Target: a band gap of 1.741 eV, within 0.060 eV. Candidates: 13 crystals that contain gallium. Method: r2SCAN in GPAW, one calculation at a time. The atomic positions and cells were relaxed with PBE+D3(BJ) before this step.

Candidates and their known mean atomic mass:

```
candidate	mean atomic mass (u)
LiGaBr4 (Cmmm)	66.05
GaS (P6_3/mmc)	50.89
Al3Ga5Te8 (P3m1)	90.65
Ga4TeSe3 (P3m1)	80.43
ScGaS3 (P3m1)	42.17
Ga4SeS3 (P3m1)	56.76
Ga4TeSeS2 (P3m1)	68.70
Ga3InTeSe3 (P3m1)	86.06
Ga2SeS (P6_3mc)	62.62
GaInSe2 (P-6m2)	85.62
GaAuBr4 (C2/m)	97.72
GaInSe2 (P3m1)	85.62
GaAuSe2 (P3m1)	106.16
```

Earlier results for crystals that contain gallium show a trend. Those with a higher mean atomic mass mostly have a smaller band gap. This guides the choice.

GaS is calculated first. It gives 1.830 eV. Since the result is too high, the next candidate has a higher mean atomic mass. This is Ga4SeS3, with 56.76 u. Its result: 1.715 eV. This is the crystal that was sought.